To find which of 11 crystals of space group Pmm2 that contain palladium came to a mean nearest-neighbour distance of 2.5477 Å, within 0.0100 Å, candidates were calculated singly in VASP 6.6.1 with PBE. The following table gives the known mean atomic mass of each candidate.

```
candidate	mean atomic mass (u)
Pd2PtRuSi8	61.14
MnFe2Ni3Pd2	69.44
Fe3CoNi5Pd3	69.93
MnCoNiPd	69.75
Ti2PdPtSiGe	82.99
Al2Cd3Pd3	88.81
Zr2PdPtSiGe	97.44
Fe2Co3Ni2Pd	64.04
MnCoPdPt	103.84
Hf2PdPtSiGe	126.53
In3Au2Pd2Sn	133.74
```

For crystals of space group Pmm2 that contain palladium, earlier results indicated that the mean nearest-neighbour distance was mostly larger where the mean atomic mass was higher. This rule guided the search.

Fe2Co3Ni2Pd was calculated first. Its mean nearest-neighbour distance was 2.5004 Å. The value lay below the target, so Fe3CoNi5Pd3, with a higher mean atomic mass (69.93 u), followed. It gave 2.5442 Å. The crystal therefore met the requirement, and the search stopped here.